Using PET-MAD-S 1.6 in UPET 0.3.1, we calculate the shear modulus of 11 crystals with the cubic perovskite structure one by one until we find a shear modulus of 12 GPa within 1 GPa. The formation energy of every candidate is already known from previous calculations. The values are collected here:

```
candidate,formation energy (eV/atom)
BaNaF3,-3.6363
CsPbF3,-2.7241
LiCdF3,-2.3449
NaMgF3,-3.4886
CsHgF3,-2.2258
CsScBr3,-1.9593
TlHgCl3,-0.9143
CsPbI3,-1.3201
MgAuF3,-2.4041
KPtF3,-1.7880
ZnTlF3,-2.3756
```

Among crystals with the cubic perovskite structure, a higher formation energy has so far mostly gone with a lower shear modulus. This guides the choice of the next candidate.

Our first candidate, CsHgF3, gives 18 GPa. The value exceeds the target. Next is KPtF3, with a higher formation energy, namely -1.7880 eV/atom. The calculation gives 12 GPa. That makes it the crystal we set out to find.